Which of these 10 crystals of three elements reaches a transverse speed of sound of 2.1 km/s, to within 0.1 km/s? To find out, we run SevenNet-l3i5 calculations in SevenNet, one crystal after another.

From earlier calculations, the mean nearest-neighbour distance of every candidate is already known:

```json
[
  {"candidate": "MgZn2Se3 (P3m1)", "mean nearest-neighbour distance (Å)": 2.502},
  {"candidate": "Mg3SiO5 (P4/nmm)", "mean nearest-neighbour distance (Å)": 1.813},
  {"candidate": "Al2Cl5F (I4/mmm)", "mean nearest-neighbour distance (Å)": 2.176},
  {"candidate": "HfTa3O8 (C2/m)", "mean nearest-neighbour distance (Å)": 2.044},
  {"candidate": "Sc3AlO6 (R32)", "mean nearest-neighbour distance (Å)": 1.995},
  {"candidate": "PbBiO3 (cubic perovskite)", "mean nearest-neighbour distance (Å)": 2.366},
  {"candidate": "Cs2CdF4 (I4/mmm)", "mean nearest-neighbour distance (Å)": 2.478},
  {"candidate": "NbGaO4 (P2_1/c)", "mean nearest-neighbour distance (Å)": 2.028},
  {"candidate": "Na2PbO2 (I4/mmm)", "mean nearest-neighbour distance (Å)": 2.250},
  {"candidate": "Co2NiRh (P3m1)", "mean nearest-neighbour distance (Å)": 2.475}
]
```

In earlier results for crystals of three elements, the transverse speed of sound was mostly lower where the mean nearest-neighbour distance was larger. We use that to pick the next candidate. For HfTa3O8, the first candidate, we get 2.7 km/s. Too high, so we pick a candidate with a larger mean nearest-neighbour distance. Al2Cl5F has 2.176 Å and gives 3.8 km/s. The result for Al2Cl5F moved away from the target, against the rule of thumb, so mean nearest-neighbour distance is clearly not the only thing that matters. We need to come down, so we try MgZn2Se3, whose mean nearest-neighbour distance of 2.502 Å is larger. The calculation gives 2.0 km/s. The result lies within the tolerance, which makes this crystal the answer.